Here's the question. At what share of Sn replaced by Ge does the lattice parameter a of SnC (wurtzite) reach 3.4489 Å, within 0.0200 Å? We answer it with LDA calculations in CP2K 2026.2. We can't pick any setting we like. We can run at 0, 16.7, 50, 83.3 and 100 %, and only there.

At 50 %, the result is 3.3376 Å. That's our starting point. That's too low. One run doesn't tell us which way to go. So we try 100 % next. It gives 3.1756 Å.

A linear estimate from the last two runs says about 16 %. Closest available is 16.7 %. It gives 3.4453 Å. That is close enough to 3.4489 Å. The search is done after three runs.